Finding the biaxial strain in the (110) plane that gives PbSe (rock salt) a chosen density

This section looks for the biaxial strain in the (110) plane that gives PbSe (rock salt) a density of 7.76 g/cm³, allowing a tolerance of 0.01 g/cm³. The calculations were carried out with PET-OMat-S in UPET. Because the available runs cover just -0.8, 0, +0.8 and +1.6 %, the question can only be answered to the resolution of these settings.

The first run, at 0 %, gives 7.91 g/cm³.

It is known that stretching a crystal usually lowers its density. As the result up to this point was too high, this pointed towards +0.8 %, which gave 7.83 g/cm³.

A linear estimate from the last two runs puts the target at roughly +1.50 %, so the next run was at +1.6 %, the closest setting available. It gives 7.76 g/cm³.

This is close enough to 7.76 g/cm³ to meet the tolerance, and so the search ended.